This search asks which of 14 crystals of three elements has a minimum direct gap of 3.019 eV, within 0.100 eV. We calculate the minimum direct gap with r2SCAN+rVV10 in VASP 6.6.1, one candidate at a time. All structures use geometries that PBE relaxed beforehand.

The mean atomic mass is available in advance for every candidate and appears in the table below.

```
candidate          mean atomic mass (u)
GaBP2 (P-4m2)                      35.6
ScGaN2 (P-4m2)                     35.7
Mg2HgTe3 (Imm2)                   105.3
ScInO3 (P6_3/mmc)                  41.6
LiTaO3 (Cmcm)                      47.2
Hf2Sn3O10 (R-3m)                   58.2
Mn2TeS (P-6m2)                     67.4
YAl3N4 (Cmmm)                      28.2
Ge2N2O (Imm2)                      37.9
Mg3ZnO4 (C2/m)                     25.3
HfSiO4 (Cmmm)                      45.1
La2MgO4 (I4/mmm)                   52.3
Cd2HgTe3 (C222)                   134.7
YAl4N5 (I4/m)                      26.7
```

The search draws on a trend from earlier results: crystals of three elements with a higher mean atomic mass mostly have a smaller minimum direct gap.

The first candidate is Mg3ZnO4, with a minimum direct gap of 4.179 eV.

That is too high, so the next candidate has a higher mean atomic mass: La2MgO4, at 52.3 u. It gives 2.991 eV.

This is the crystal the search looks for, so the search stops.